The task is to find the share of Cl replaced by Br at which MgCl2 (single layer) has a lattice parameter a of 3.793 Å, within 0.010 Å, using PET-MAD-S 1.6 in UPET. The choice is limited to 0, 16.7, 66.7, 83.3 and 100 %, since runs are possible only there.

At 0 %, the first run gives 3.648 Å. Too low at the end of the range: the first run leaves only one side to search. Running 66.7 % next gives 3.788 Å. At 66.7 %, with 3.788 Å, the target of 3.793 Å is met after two runs.